## Searching crystals that contain titanium for a given density of states near the Fermi level

Here's the question. We have 10 crystals that contain titanium. Which one has a density of states near the Fermi level of 1.55 states/eV per atom, within 0.02 states/eV per atom? We calculate the density of states near the Fermi level with PBEsol in VASP, one candidate at a time. We already know the mean nearest-neighbour distance of each candidate from earlier calculations. Here they are.

```
candidate          mean nearest-neighbour distance (Å)
HfTiV2Si4 (R3m)                                  2.494
TiNiCu2 (F-43m)                                  2.507
ZrTi2C3 (I4/mmm)                                 2.137
HfTiTaNbN4 (P2/m)                                2.174
Ti2CdSiO6 (P-3m1)                                1.956
TiNb3 (P2/m)                                     2.795
SrHfTi2O6 (R32)                                  2.010
Ti2AlCu (P2_1/m)                                 2.619
TiNiSi4 (F222)                                   2.513
TiPd4Ge (P-6m2)                                  2.556
```

Earlier results for crystals that contain titanium show a pattern. Those with a larger mean nearest-neighbour distance mostly have a higher density of states near the Fermi level. We use that to pick the next candidate.

We start with TiNiCu2. Its density of states near the Fermi level comes out at 0.87 states/eV per atom. The value is too low, so we move to a larger mean nearest-neighbour distance. We take TiNb3 (2.795 Å) and get 1.54 states/eV per atom. That matches 1.55 states/eV per atom. This is the one. It took two runs.